**The biaxial strain in the (001) plane at which In2Cu2SnSb (P-4m2) attains a chosen volume per atom**

The aim here is to find the biaxial strain in the (001) plane at which In2Cu2SnSb (P-4m2) has a volume per atom of 21.75 Å³ to within 0.06 Å³. We address this with PBEsol in GPAW. Runs are available at 0, +1.5, +3 and +4.5 % and at no other settings.

The first run, at 0 %, gives 21.31 Å³.

The value so far is too low. Since stretching a crystal usually gives it more volume, the next run moved to +1.5 %, which gave 21.74 Å³.

This is within the tolerance of the target value, so the search ends here after two runs.